Matching a wanted Fermi velocity across crystals that contain tin

Which of 9 crystals that contain tin has a Fermi velocity of 11.9 ×10⁵ m/s, within 0.3 ×10⁵ m/s? We calculate the Fermi velocity for one candidate at a time, with WC in Quantum ESPRESSO 7.5.

The table below shows the volume per atom for each candidate, taken from earlier calculations.

```
candidate  structure  volume per atom (Å³)
Ni2AgSn      Heusler                 14.22
ZrNi2Sn      Heusler                 15.15
SnPb          P4/mmm                 30.06
SnTe2      CdI2 type                 30.12
AuSn       NiAs type                 22.61
ZrCo2Sn      Heusler                 14.97
Ag3Sn          P-6m2                 18.65
MgNi2Sn      Heusler                 14.26
SnP             I4mm                 21.89
```

We draw on earlier results for crystals that contain tin. In these, a larger volume per atom mostly means a higher Fermi velocity. That steers the choice.

1. The search begins with Ni2AgSn, at a Fermi velocity of 6.3 ×10⁵ m/s.
2. The value falls short. We choose AuSn, whose volume per atom of 22.61 Å³ is larger. The calculation yields 11.4 ×10⁵ m/s.
3. This is too low. So we pick a crystal with a larger volume per atom: SnPb, with 30.06 Å³. It gives 12.1 ×10⁵ m/s.

That matches the target of 11.9 ×10⁵ m/s, and we stop here after three runs.